### Data for crystals that contain fluorine: locating a given formation energy

Which of 12 crystals that contain fluorine has a formation energy of −2.506 eV/atom, within 0.050 eV/atom? To answer this, the formation energy is calculated for one candidate at a time with rSCAN in VASP 6.6.1. Each candidate is listed below together with its mean atomic mass, which is already known.

```
candidate     structure  mean atomic mass (u)
TiNF       half-Heusler                 26.96
LiPF4             P-43m                 18.98
LiBF4             P-43m                 15.62
ZnCd2F6           P-3m1                 44.91
LiGaF4            P-43m                 25.44
BiTeF            P6_3mc                118.53
ZrNF       half-Heusler                 41.41
LaTeF            P6_3mc                 95.17
Cd2HgF6           P-3m1                 59.93
LiAlF4            P-43m                 18.32
LaBiTe2F2          P3m1                106.85
HfNF       half-Heusler                 70.50
```

In earlier results for crystals that contain fluorine, a higher formation energy was mostly found where the mean atomic mass was higher. This relation, limited to crystals that contain fluorine, is used to select candidates.

1. Beginning with BiTeF, the result is −1.221 eV/atom.
2. Too high, so the search moves to a lower mean atomic mass. ZnCd2F6, at 44.91 u, yields −2.488 eV/atom.

The search therefore ends here, after two runs, with this crystal as the answer.